This section identifies which of 11 crystals that contain lutetium reaches a maximum zone-centre phonon frequency without LO shift of 876.2 cm⁻¹ to within 20.0 cm⁻¹. Each candidate is calculated in turn with PBEsol in the unnamed code. Earlier calculations give the mean nearest-neighbour distance for every candidate, as listed in the following table.

| candidate | structure | mean nearest-neighbour distance (Å) |
|---|---|---|
| LaLuF6 | P2/m | 2.2615 |
| LuNbPb2O6 | Fm-3m | 2.1820 |
| LuScAs2O8 | I-4m2 | 1.7798 |
| LuYSi2O7 | C2 | 1.7398 |
| Lu2O3 | C2/m | 2.1683 |
| LuSc2AlO6 | P-6m2 | 2.0038 |
| Lu4PN3 | Pm-3m | 2.4578 |
| LuCrO3 | Pnma | 2.0103 |
| LuPt3 | Cu3Au type | 2.8463 |
| Lu2Sn2O7 | C2/m | 1.9951 |
| LuSc4N5 | I4/m | 2.2210 |

The choice of candidates follows a trend from earlier results for crystals that contain lutetium: a larger mean nearest-neighbour distance mostly comes with a lower maximum zone-centre phonon frequency without LO shift. For Lu2O3, the first candidate, the maximum zone-centre phonon frequency without LO shift comes out as 627.3 cm⁻¹. The value is too low. We therefore turn to LuScAs2O8, whose mean nearest-neighbour distance is smaller at 1.7798 Å, and obtain 883.5 cm⁻¹. With a result matching 876.2 cm⁻¹, this crystal is the one sought, identified after two runs.